For Sr2MgGe2O7 (P-42_1m), the aim is to locate the strain along [001] under uniaxial stress at which the volume per atom equals 15.728 Å³ within 0.008 Å³. The runs below were done with rigid-ion Morse in LAMMPS. For this question the available runs cover -0.5, 0, +0.5 and +1 % only.

The search begins at -0.5 %, where the result is 15.674 Å³. So far the result is too low. It is known that stretching a crystal usually gives it more volume, so 0 % is the natural next step, and it gives 15.713 Å³.

The direction is right but the distance too short. At +1 %, further along, the value comes out at 15.792 Å³. The target lies between the results at 0 % and +1 %, so the next run is at +0.5 %, between the two, and gives 15.751 Å³. No available setting reaches the target of 15.728 Å³ within the tolerance. It falls between the results of the neighbours 0 % and +0.5 %, of which 0 %, with 15.713 Å³, is the closer. Joining the two results with a straight line puts the target at approximately +0.20 %.